Which thickness of a film with (110) faces gives ZnSe (zinc blende) the wanted band gap

At what thickness of a film with (110) faces does the band gap of ZnSe (zinc blende) reach 1.92 eV, within 0.01 eV? Calculations with PBE in GPAW answer the question. Runs were possible at a fixed set of values, namely 6.1, 8.1, 10.1 and 12.2 Å.

We start at 10.1 Å. The result is 1.73 eV. The value is too low. One run cannot tell us the direction, so we try 12.2 Å next. The result is 1.65 eV.

The step took the value further from the target. So we try 8.1 Å, on the opposite side. There the value is 1.85 eV. The change went the right way without arriving. So the next run moves on to 6.1 Å. It returns 1.92 eV. That does it. The run at 6.1 Å gives 1.92 eV, and the target is reached after four runs.